The question is which of 11 crystals with the Heusler structure has a transverse speed of sound of 2.32 km/s, within 0.08 km/s. The transverse speed of sound is calculated with PBEsol in GPAW, one candidate at a time. The mean nearest-neighbour distance of each candidate is known from earlier calculations and is listed in the following table.

| candidate | mean nearest-neighbour distance (Å) |
|---|---|
| Mn2FeCo | 2.422 |
| LuYCu2 | 2.931 |
| KNa2P | 3.101 |
| AlRu2Mo | 2.623 |
| LiAl2Rh | 2.599 |
| Cs2BrCl | 3.604 |
| Lu2MgAl | 3.075 |
| LiIn2Pt | 2.817 |
| Ca2LiIn | 3.301 |
| LiGa2Co | 2.521 |
| CsNa2Sb | 3.457 |

Among crystals with the Heusler structure, a larger mean nearest-neighbour distance has in earlier results mostly gone with a lower transverse speed of sound, which served as a guide in choosing the next candidate.

The search begins with Mn2FeCo, which gives 3.48 km/s.

The value being too high, the search turns to Lu2MgAl, which has a larger mean nearest-neighbour distance (3.075 Å). Its calculated value is 2.31 km/s.

This crystal is therefore the one that was sought, and the search ended there.